## Looking through crystals that contain arsenic for a crystal with a given Debye temperature

Using VASP with PBEsol, we go through 12 crystals that contain arsenic, one at a time, to find a Debye temperature of 225 K within 10 K.

The table below gives the known mean atomic mass of each candidate.

| candidate | mean atomic mass (u) |
|---|---|
| Li5HfAs2N (P4/mmm) | 41.9 |
| In6Sb3As2P (P3m1) | 102.9 |
| Al2BSb2As (I-4m2) | 63.9 |
| In4SbAs3 (P3m1) | 100.7 |
| Y4As2Se3 (P-6m2) | 82.5 |
| Al2In2AsP3 (Pm) | 56.4 |
| Li4Mg4AsP3 (P-43m) | 24.4 |
| Ca6As2PI3 (C2/m) | 66.8 |
| AlGa2As2P (I-4m2) | 57.9 |
| Al3AsP2 (Imm2) | 36.3 |
| GaAsS4 (I-4) | 45.5 |
| Al3GaBiAs3 (R3m) | 73.1 |

In earlier results for crystals that contain arsenic, mean atomic mass and Debye temperature mostly move in opposite directions: a higher mean atomic mass tends to mean a lower Debye temperature.

First up is Al3AsP2. Its Debye temperature is 469 K. Since the result is above the target, we pick a crystal with a higher mean atomic mass, namely Y4As2Se3 (82.5 u). It gives 236 K. We need to come down, so we try a higher mean atomic mass: In4SbAs3 at 100.7 u, which gives 217 K. With this result within the tolerance, we have found our crystal after three runs in total.